# Search over strain along [0001] under uniaxial stress for the wanted band gap of Pb4SeS3 (R-3m)

The question for Pb4SeS3 (R-3m) is at which strain along [0001] under uniaxial stress its band gap reaches 1.33 eV, within 0.01 eV. We are answering it with PBE0 calculations in the unnamed code. The crystal structures were relaxed beforehand with PBE. Runs are only possible at -2.4, -1.6, -0.8 and 0 %.

The first run, at 0 %, gives 1.47 eV. A value that is too high from the very end of the range narrows things down to one side. Our next run therefore used −0.8 %, and it returned 1.41 eV.

The linear estimate from the two most recent runs is about −1.87 %, so we went to the nearest available setting, −1.6 %. That gives 1.33 eV. We are now within the tolerance of the target, so no further runs are needed. In total the search took three runs.